# Search among crystals of space group P6/mmm that contain boron for a crystal with a given density

This search looked for a crystal among 12 crystals of space group P6/mmm that contain boron whose density was 14.8 g/cm³ to within 0.4 g/cm³. Each candidate was calculated separately with PBEsol in Quantum ESPRESSO.

Values of mean atomic mass, available in advance for all candidates, are listed here.

<table>
<tr><th>candidate</th><th>mean atomic mass (u)</th></tr>
<tr><td>TiTaB4</td><td>45.3</td></tr>
<tr><td>ScCo3B2</td><td>40.6</td></tr>
<tr><td>La2Pt3Ru3B4</td><td>100.8</td></tr>
<tr><td>LaRu3B2</td><td>77.3</td></tr>
<tr><td>MgB2</td><td>15.3</td></tr>
<tr><td>NbB2</td><td>38.2</td></tr>
<tr><td>YRu3B2</td><td>69.0</td></tr>
<tr><td>CaPt6B2</td><td>136.9</td></tr>
<tr><td>Y3ScB8</td><td>33.2</td></tr>
<tr><td>YPt6B2</td><td>142.3</td></tr>
<tr><td>HfB2</td><td>66.7</td></tr>
<tr><td>TaB2</td><td>67.5</td></tr>
</table>

Candidates were picked using a trend seen in earlier results for crystals of space group P6/mmm that contain boron, where those with a higher mean atomic mass mostly showed a higher density.

Starting with LaRu3B2, the result was 9.7 g/cm³. Being too low, the value called for a crystal with a higher mean atomic mass. CaPt6B2, at 136.9 u, was chosen and gave 14.2 g/cm³. To bring the value up toward the target, YPt6B2 was taken next for its higher mean atomic mass of 142.3 u. The result was 14.7 g/cm³. This crystal was within the tolerance of the target, and the search ended after three runs.